# Screening films that contain tungsten for a set density of states near the Fermi level

Here we ask which of 13 films that contain tungsten comes within 0.030 states/eV per atom of a density of states near the Fermi level of 0.409 states/eV per atom. Calculations with PBE in VASP are run for one candidate after another. Earlier calculations provide the mean nearest-neighbour distance of every candidate, as listed here.

```
candidate	crystal structure	film	mean nearest-neighbour distance (Å)
ZrWC(11-20)	P3m1	4.7 Å	2.104
WP2(100)	C2/m	11.2 Å	2.421
InW2N3(10-10)	–	8 Å, In at the surface	2.012
TaWMo(010)	Cmmm	13.5 Å	2.724
IrWO4(010)	Cmmm	13.5 Å	1.975
Ta3V2W5(100)	–	8 Å, V at the surface	2.676
HfWO4(010)	–	10 Å, O at the surface	1.998
MgW(100)	Cmmm	8.4 Å	2.697
TiWO4(100)	Imm2	6.0 Å	1.858
HfWN2(11-20)	P-6m2	8.9 Å	2.114
W2MoSi6(110)	Fmmm	3.9 Å	2.389
NbW2(001)	I4/mmm	9.7 Å	2.700
WO2(001)	P4_2/mnm	6.8 Å	1.942
```

Earlier results for films that contain tungsten show that those with a larger mean nearest-neighbour distance mostly have a higher density of states near the Fermi level as well. We use this to guide the choice among the candidates.

We begin with WO2(001), which gives 0.169 states/eV per atom.

We are too low, which points to a crystal with a larger mean nearest-neighbour distance. With 2.104 Å, ZrWC(11-20) fits, and it gives 0.621 states/eV per atom.

From a straight line through the previous two results, the target should sit at a mean nearest-neighbour distance near 2.028 Å. The best match left is InW2N3(10-10), whose mean nearest-neighbour distance is 2.012 Å, and it gives 0.422 states/eV per atom.

This crystal matches the target of 0.409 states/eV per atom, so the search ends after three runs.